The task is to find a crystal with a volume per atom of 21.160 Å³, within 0.500 Å³, among 11 crystals of two elements. Calculations run one by one with PBE in VASP.

The table lists the mean atomic mass of all candidates, known beforehand.

```
candidate     structure  mean atomic mass (u)
Mg5Se2               P1                    40
SnSb3        Cu3Au type                   121
Si4Se3            P-42m                    50
NiOs             P4/mmm                   124
ZnTl2              I4mm                   158
Si2Cl      antifluorite                    31
TiTe2            P6/mmm                   101
LaH              P4/mmm                    70
BeBr          CsCl type                    44
MnPt2             P-6m2                   148
Cd3Te5            P-4m2                   122
```

Earlier results for crystals of two elements show a trend. Those with a higher mean atomic mass mostly have a larger volume per atom. This guides the choice of the next candidate.

The search starts with Cd3Te5, which gives 38.231 Å³. The value is too high, so the search moves to a lower mean atomic mass. Si2Cl has 31 u, and its result is 21.026 Å³. This is the crystal the search was for. The search ends.